Locating the share of Cu replaced by Al at which Cu (fcc) reaches a target density

We want to find the share of Cu replaced by Al at which Cu (fcc) has a density of 8.89 g/cm³, give or take 0.30 g/cm³. The runs use PET-OMat-S in UPET. Keep in mind that calculations can be run only at 0, 25, 50, 75 and 100 %, so the answer has to be one of these settings.

A first run at 25 % yields 7.28 g/cm³.

The result lies below the target, but a single run says nothing about the direction. A second run at 75 % gives 3.99 g/cm³.

A linear estimate from the last two runs puts the target near 1 %. We run at 0 %, the closest setting available, and get 8.96 g/cm³.

This meets the target of 8.89 g/cm³ within the tolerance, so no further runs are needed.